Among 10 crystals of space group P4/mmm, I looked for one with a mean nearest-neighbour distance of 2.67 Å within 0.03 Å, calculating the mean nearest-neighbour distance with AM05 in VASP for one candidate at a time.

The table below gives the known mean atomic mass of every candidate.

```json
[
  {"candidate": "CaZrAl2O6", "mean atomic mass (u)": 28.1},
  {"candidate": "Li2ClF", "mean atomic mass (u)": 17.1},
  {"candidate": "SrMgS2", "mean atomic mass (u)": 44.0},
  {"candidate": "Ga2NiPt", "mean atomic mass (u)": 98.3},
  {"candidate": "Mn2ZnNi", "mean atomic mass (u)": 58.5},
  {"candidate": "GeSnTe2", "mean atomic mass (u)": 111.6},
  {"candidate": "Ti2ZnPd", "mean atomic mass (u)": 66.9},
  {"candidate": "ZnNi", "mean atomic mass (u)": 62.0},
  {"candidate": "Ba2ZrTiO6", "mean atomic mass (u)": 51.0},
  {"candidate": "TiNbAl2Ni4", "mean atomic mass (u)": 53.7}
]
```

For crystals of space group P4/mmm, previous results indicate that the mean nearest-neighbour distance is mostly larger when the mean atomic mass is higher. This guided my selection.

1. My first calculation was for ZnNi, giving 2.48 Å.
2. The value falls short of the target. I therefore chose a candidate with a higher mean atomic mass, namely Ti2ZnPd (66.9 u), and obtained 2.69 Å.

This crystal is therefore the one I was looking for.